## Which biaxial strain in the (0001) plane gives MgZnSeS (P3m1) the density we want?

Using PBE in VASP 6.6.1, we search for the biaxial strain in the (0001) plane at which the density of MgZnSeS (P3m1) equals 3.64 g/cm³ within 0.01 g/cm³. Keep in mind that runs exist for -1.5, 0, +1.5 and +3 % only.

Our first run is at 0 %. The result is 3.56 g/cm³.

We move to -1.5 %, since the value so far is too low and stretching a crystal usually lowers its density. This run gives 3.64 g/cm³.

This lies within the tolerance of the target, so no further runs are needed.